At which strain along [010] under uniaxial stress does the band gap of ZrPtS4 (P2/m) reach 0.600 eV, within 0.006 eV? I ran PBE+D3(BJ) calculations in GPAW to find out. The runs are limited to the following settings: -1.2, 0, +1.2 and +2.4 %.

First run at +2.4 %: 0.482 eV.

First run: an extreme setting, and the value is too low. There is nothing further out in that direction, so the search moves the other way. +1.2 % gives 0.527 eV.

Drawing a straight line through the last two results puts the target near -0.7 %. I ran the nearest setting, -1.2 %, and got 0.597 eV.

Close enough to the target of 0.600 eV. Done after three runs.